This search looks for the strain along [100] under uniaxial stress that brings the transverse strain of HfSn3O8 (Pm) to 0.028 % within 0.005 %. All runs use PBE in the unnamed plane-wave code. Runs are possible only at the following settings: -1.6, -0.8, +0.8 and +1.6 %.

A first run at +0.8 % comes out at -0.040 %. At present the value is too low. Physics tells us that a crystal that is stretched in one direction usually shrinks across it, so -0.8 % comes next. Its result is 0.025 %. With this result inside the tolerance, no further runs are needed.